# Which of the films with (010) faces has the wanted band gap

I wanted one of 12 films with (010) faces with a band gap of 3.1 eV, within 0.2 eV. The candidates were calculated one by one with r2SCAN in the unnamed plane-wave code.

Earlier calculations give the following mean nearest-neighbour distance for the candidates:

| candidate | crystal structure | film | mean nearest-neighbour distance (Å) |
|---|---|---|---|
| Mg2ZnSi3N6(010) | Cm | 4.6 Å | 1.751 |
| Ti4Si2GePb(010) | – | 7 Å, Pb at the surface | 2.637 |
| SiGeO4(010) | Cmmm | 15.3 Å | 1.794 |
| Cd2Hg3Te3Se2(010) | Cm | 9.2 Å | 2.672 |
| Sc2InN3(010) | Immm | 4.6 Å | 2.192 |
| AuSn4(010) | – | 12 Å, Sn at the surface | 2.845 |
| AlGaIn2P4(010) | Cm | 8.1 Å | 2.390 |
| AlGaO3(010) | Cc | 5.6 Å | 1.714 |
| TaNbC2(010) | R-3m | 9.4 Å | 2.155 |
| SrN6(010) | Fddd | 5.7 Å | 1.373 |
| ZnGaAgSe3(010) | Cm | 8.0 Å | 2.413 |
| Y2Sc3In5N10(010) | – | 8 Å, Y at the surface | 2.215 |

Among films with (010) faces, the earlier data show mean nearest-neighbour distance and band gap mostly moving in opposite directions: a larger mean nearest-neighbour distance usually means a smaller band gap. The choice of candidates follows that.

The first calculation is for TaNbC2(010). It gives 0.0 eV.

The value falls short, so the search moves to a smaller mean nearest-neighbour distance. SrN6(010), with 1.373 Å, comes out at 4.3 eV.

Drawing a straight line through the previous two points, the target should be near a mean nearest-neighbour distance of 1.591 Å. The nearest remaining candidate is AlGaO3(010), at 1.714 Å, which gives 3.8 eV.

That's too high, so next is a crystal with a larger mean nearest-neighbour distance: SiGeO4(010), at 1.794 Å. It gives 3.1 eV.

This crystal fits 3.1 eV, which means the search is over after four runs.